### Status of the search among crystals that contain sulfur for a wanted band gap

The question is which of 13 crystals that contain sulfur has a band gap of 1.317 eV, within 0.070 eV. I answer it by calculating the candidates one after another with B3LYP in VASP. The starting point was a set of structures relaxed earlier with PBE+D3(BJ).

The candidates are listed below with their known values of mean atomic mass.

| candidate | structure | mean atomic mass (u) |
|---|---|---|
| GeSnSe2S2 | Pm | 68.90 |
| HfTiS4 | P-3m1 | 59.10 |
| Al4Se3S | P3m1 | 47.11 |
| TiSn2S6 | P-3m1 | 53.07 |
| Sb4Se3S3 | P2/m | 82.01 |
| SeS11 | C2 | 35.97 |
| ZrHf2TiS8 | P2/m | 62.71 |
| Al4Se3S3 | P2/m | 44.10 |
| Hf2Sn2Se3S5 | Cm | 82.63 |
| PtSnSe2S2 | P3m1 | 89.31 |
| HfSeS | P-3m1 | 96.51 |
| GaIn3Se3S | P3m1 | 85.39 |
| CuSbS2 | Pnma | 62.36 |

Earlier results for crystals that contain sulfur indicate that the band gap tends to be smaller when the mean atomic mass is higher, so I chose candidates with this in mind. I started with Al4Se3S3. Its band gap comes out as 1.744 eV. Since the result is too high, I moved to HfTiS4, whose mean atomic mass is higher at 59.10 u. The result is 1.286 eV. With 1.286 eV for HfTiS4, the target of 1.317 eV is met. In all I made two runs.